Question: at which biaxial strain in the (001) plane does the mean nearest-neighbour distance of ThGe2 (I4_1/amd) reach 2.701 Å, within 0.002 Å? Calculations with r2SCAN in the unnamed code answer it. Settings are limited to -2.25, -1.5, -0.75 and 0 %.

First run at -1.5 %: 2.712 Å.
The current result is too high. This points to -2.25 %, because stretching a crystal usually moves its atoms apart, and the run at -2.25 % gives 2.701 Å.
With 2.701 Å at -2.25 %, the target is reached after two runs.